For AlAg2BS4 (I-4), I look for the biaxial strain in the (001) plane that brings the volume per atom to 19.14 Å³, with a tolerance of 0.01 Å³. Each run is an optB88-vdW calculation in SIESTA 5.4.2. I can only run the calculation at the following settings: -1.5, -0.75, 0, +0.75 and +1.5 %.

A run at +1.5 % comes first, and it yields 19.41 Å³. My result is too high at this point. Since stretching a crystal usually gives it more volume, the next setting should be 0 %. It gives 19.29 Å³.

The linear estimate from the last two runs puts the target at about −1.87 %. The nearest setting I can use is −1.5 %, and there I get 19.14 Å³. The result is close enough to the target, so I end the search after three runs.